## Finding the share of P replaced by As that gives SiP2O7 (P2_1/c) a set effective electron mass

Goal: an effective electron mass of 0.57 mₑ ± 0.01 mₑ for SiP2O7 (P2_1/c), by varying the share of P replaced by As. Calculations: PBEsol, GPAW. The search is restricted to the settings 25, 50, 75 and 100 %.

At 100 %: 0.44 mₑ.

With the extreme setting the value is too low, which leaves settings on one side only. 50 % comes next and gives 0.57 mₑ. The result is close enough to 0.57 mₑ, so the search is complete after two runs.